Which biaxial strain in the (11-20) plane gives TiO2 (P6_222) the wanted mean nearest-neighbour distance

Using SIESTA with PBEsol, runs for TiO2 (P6_222) at different values of biaxial strain in the (11-20) plane are made until the mean nearest-neighbour distance comes within 0.0006 Å of 1.7909 Å. Available settings for the runs: -4.5, -3, -1.5 and 0 %, and no others.

At 0 %, the first calculation returns 1.8028 Å. With the value too high and the fact that stretching a crystal usually moves its atoms apart, -1.5 % is the next setting to run. It yields 1.7983 Å. From the last two runs, a linear estimate gives roughly -4.0 %. The closest setting that can be run is -4.5 %, and it yields 1.7909 Å. Close enough to 1.7909 Å. Done after three runs.